The aim is to find which of 10 crystals that contain boron has a maximum zone-centre phonon frequency without LO shift of 616.78 cm⁻¹, within 20.00 cm⁻¹. The maximum zone-centre phonon frequency without LO shift is calculated with PET-OMat-S in UPET, one candidate at a time.

From earlier calculations, the volume per atom is known for every candidate. The values are shown below.

| candidate | volume per atom (Å³) |
|---|---|
| ZrNbSiB (R3m) | 15.72 |
| Ga3B2N5 (I-4m2) | 9.17 |
| Zr6SiSnB (P-6) | 19.79 |
| AlB4PN4 (R3m) | 7.96 |
| YPt4B (P6/mmm) | 16.38 |
| HgGeB2C (Pmn2_1) | 14.93 |
| FePd3B4 (Pm) | 9.99 |
| Co3PdB2 (Fmm2) | 9.54 |
| AlBP2 (P-4m2) | 16.04 |
| Fe2Co2BC (Pm) | 9.57 |

Earlier results for crystals that contain boron indicate that the volume per atom and the maximum zone-centre phonon frequency without LO shift mostly move in opposite directions. Candidates with a larger volume per atom are therefore expected to have a lower maximum zone-centre phonon frequency without LO shift.

1. The first calculation is made for HgGeB2C and yields 989.81 cm⁻¹.
2. This is too high, so the next candidate should have a larger volume per atom: YPt4B, with 16.38 Å³. It gives 626.60 cm⁻¹.

This is close enough to the target of 616.78 cm⁻¹, and the search among the crystals ends here.